Among 11 crystals of three elements, we look for one with a Debye temperature of 156 K, to within 10 K. Calculations use PW91 in SIESTA 5.4.2, one candidate per run. The table below gives the known mean atomic mass of every candidate.

```
candidate  structure  mean atomic mass (u)
Al4As3P           Cm                 45.46
Ca3GeP         Pm-3m                 44.77
KMgAs         P4/nmm                 46.11
AlInO3          R-3c                 37.96
MgHg2N2        P-3m1                 90.70
KMgBi         P4/nmm                 90.79
LiBiTe2         R-3m                117.78
KBiTe2          R-3m                125.82
AlInBi2         Amm2                139.94
TlBiTe2         R-3m                167.14
NaBiTe2         R-3m                121.79
```

We choose candidates with one rule in mind: in earlier results for crystals of three elements, those with a higher mean atomic mass mostly had a lower Debye temperature.

We start with KMgAs. Its Debye temperature comes out as 281 K.

The last value is too high. A higher mean atomic mass points to MgHg2N2, at 90.70 u, which gives 261 K.

That result is too high, so a crystal with a higher mean atomic mass comes next: KBiTe2, whose mean atomic mass is 125.82 u. It gives 162 K.

That matches the target within the tolerance. This crystal is the one we were looking for.